## Matching a target maximum zone-centre phonon frequency without LO shift within a set of crystals of three elements

We want to find, among 11 crystals of three elements, one with a maximum zone-centre phonon frequency without LO shift of 444.3 cm⁻¹ (within 20.0 cm⁻¹). Each candidate is calculated in turn using PET-OMat-S in UPET. Earlier calculations give the mean nearest-neighbour distance for every candidate, listed below.

| candidate | mean nearest-neighbour distance (Å) |
|---|---|
| InCuPd (P-6m2) | 2.6268 |
| Ta6Si2B (P-62m) | 2.5581 |
| Fe2CuPd (P3m1) | 2.5901 |
| CoIr3Si4 (Pm) | 2.3776 |
| Cu2PtW (P4/mmm) | 2.6655 |
| Li6ICl5 (Cmmm) | 2.5365 |
| Li2CdAg (F-43m) | 2.8553 |
| Si2Ge3Sn (Cm) | 2.4482 |
| TaNbRe2 (C2/m) | 2.7595 |
| Hf3Mo2N5 (R-3m) | 2.2083 |
| Hf2Ti2N3 (R3m) | 2.1744 |

Earlier results show that, for crystals of three elements, those with a larger mean nearest-neighbour distance mostly have a lower maximum zone-centre phonon frequency without LO shift. The choice of candidates follows this.

The first candidate, Cu2PtW, gives 190.2 cm⁻¹. That is too low, so the next candidate should have a smaller mean nearest-neighbour distance: Hf3Mo2N5, with 2.2083 Å. It gives 578.4 cm⁻¹. A straight line through the last two results puts the target at a mean nearest-neighbour distance of about 2.3662 Å. Of the remaining candidates, CoIr3Si4 is closest, at 2.3776 Å, and it gives 457.0 cm⁻¹. With 457.0 cm⁻¹, CoIr3Si4 is within tolerance, and the search stops after three runs.